Which strain along a shortest lattice vector under uniaxial stress gives Pt3TeSe4S (single layer) the wanted band gap

At which strain along a shortest lattice vector under uniaxial stress does the band gap of Pt3TeSe4S (single layer) reach 1.188 eV, within 0.009 eV? This is answered with PBE calculations in GPAW. Calculations can be carried out only at the following settings: -0.8, 0, +0.8 and +1.6 %.

The search starts at +0.8 %, which gives 1.140 eV. To find the direction, a second run is made at −0.8 %, because the first value is too low. The result is 1.018 eV. From a linear estimate through the last two runs, the target lies near +1.43 %. The run at +1.6 %, the closest available, gives 1.194 eV. This meets the target of 1.188 eV within the tolerance, and no further runs are needed after three runs.